Here we search for the share of Ge replaced by Si that brings the Poisson's ratio of Co3NiGe2 (Pm) to 0.323 within 0.001, using MACE-MPA-0 in MACE 0.3.16. We can only run the calculation at the following settings: 25, 50, 75 and 100 %.

Our first calculation is at 25 %. It gives 0.327.

With the first run at one end of the range giving too high a value, the search can only continue toward the other end. The next step is 50 %, which yields 0.323. Since this lies within the tolerance, we stop here.